Among 9 films with (0001) faces, we looked for one with a surface energy of 0.607 J/m², within 0.050 J/m². The surface energy was calculated with PET-OMAD-S in UPET, candidate by candidate.

We started from earlier results. The table gives the mean nearest-neighbour distance for each candidate.

```
candidate,crystal structure,film,mean nearest-neighbour distance (Å)
SrIn3(0001),P6_3/mmc,5.0 Å,3.199
GeO2(0001),P3_121,7.7 Å,1.758
Li3Ag(0001),P6_3/mmc,9.3 Å,2.729
WPb2(0001),P6_222,10.2 Å,2.844
Ti3Ag(0001),P6_3/mmc,7.2 Å,2.804
NbGe2(0001),P6_222,11.3 Å,2.626
MgNiO3(0001),R-3,4.5 Å,1.870
Mn3Ir(0001),P6_3/mmc,8.0 Å,2.353
LiAg2(0001),P-3m1,6.8 Å,2.690
```

We relied on a trend seen in films with (0001) faces. Where the mean nearest-neighbour distance was larger, the surface energy was mostly lower. The next candidate was picked on that basis.

1. The first candidate was NbGe2(0001). Its surface energy came out as 1.668 J/m².
2. Too high. The next candidate needed a larger mean nearest-neighbour distance. SrIn3(0001) had 3.199 Å and gave 0.557 J/m².

The crystal matched the target. We stopped here.